Which strain along [001] under uniaxial stress gives BaTe (rock salt) a volume per atom of 43.127 Å³, within 0.060 Å³? Calculations with PBEsol in VASP 6.6.1 will tell us. Here the choice is fixed in advance: a run is possible at 0, +1.2, +2.4 and +3.6 % and at no other setting.

We start at 0 % and get 42.305 Å³. So far the result is too low. We know that stretching a crystal usually gives it more volume. That points us to +1.2 %, which comes out at 42.711 Å³. A linear estimate from the last two runs points to about +2.4 %. Taking the nearest available setting, +2.4 %, we get 43.117 Å³. Here the result is inside the tolerance, and the search is done after three runs.